# Tuning the band gap of BSbO4 (I-4) by thickness of a film with (100) faces

This section locates, by LDA calculations in GPAW 26.7.0, the thickness of a film with (100) faces for which the band gap of BSbO4 (I-4) equals 2.668 eV within 0.050 eV. The geometries entering these calculations had been relaxed with r2SCAN. Calculations are available only at 4.8, 7.2, 9.6 and 12 Å.

We begin at 4.8 Å, which gives 3.236 eV. The first run sat at the edge of the available settings and exceeded the target. The search therefore moved inward to 7.2 Å, where the result was 2.645 eV. The target of 2.668 eV is thus met within the tolerance, and the search stops here.